Finding the biaxial strain in the (0001) plane that gives InBSbN (P3m1) a set density

The density of InBSbN (P3m1) depends on the biaxial strain in the (0001) plane. We look for the setting that gives 6.002 g/cm³, within 0.020 g/cm³. Each run uses PET-MAD-S 1.6 in UPET. Our data set gives results at -1.2, 0, +1.2 and +2.4 % only.

The search starts at 0 %, with a result of 6.246 g/cm³. Here stretching a crystal usually lowers its density. Our result is too high, so +2.4 % is the sensible next step. It yields 5.995 g/cm³. This is close enough. We end the search here.